For ZrO2 (fluorite), we search for the pressure that gives a minimum direct gap of 6.343 eV within 0.009 eV, calculating each setting with PBE0 in Quantum ESPRESSO 7.5. Keep in mind that the geometries come from a PBEsol relaxation carried out beforehand. Keep in mind that calculations are available only at 0, 3, 6, 9 and 12 GPa, so the answer has to be one of these settings.

A first run at 0 GPa gives 6.210 eV. A value that is too low at an extreme setting leaves only one direction open. Accordingly, 6 GPa was examined next, and it gave 6.304 eV. From the last two runs, a linear estimate gives roughly 8.5 GPa. The closest available choice is 9 GPa, where we find 6.348 eV. The result lies within the tolerance, and we are done.